Searching crystals of space group Pm-3m for a given bulk modulus

Which of these 12 crystals of space group Pm-3m has a bulk modulus of 35 GPa, within 8 GPa? Each candidate is calculated in turn, with PBE in Quantum ESPRESSO.

Each candidate has a known mean nearest-neighbour distance from earlier work. The values are these:

```
candidate  mean nearest-neighbour distance (Å)
Rb8Se3S                                  3.453
Bi                                       3.274
CsLi3F4                                  2.580
ScAl3N4                                  2.110
Mg3InB                                   2.516
BaSr3F8                                  2.567
ScGa3N4                                  2.176
ScIn3N4                                  2.334
La3InSi                                  3.086
NaLi3I4                                  3.088
TiO                                      2.040
V4CN3                                    2.062
```

Among crystals of space group Pm-3m, earlier results link the two properties. When the mean nearest-neighbour distance is larger, the bulk modulus is mostly lower. The choice follows this.

1. Start with ScGa3N4. Result: 193 GPa.
2. Since the result is too high, the next candidate has a larger mean nearest-neighbour distance. This is La3InSi, with 3.086 Å. Its result: 37 GPa.

The tolerance is met, so this is the crystal we wanted.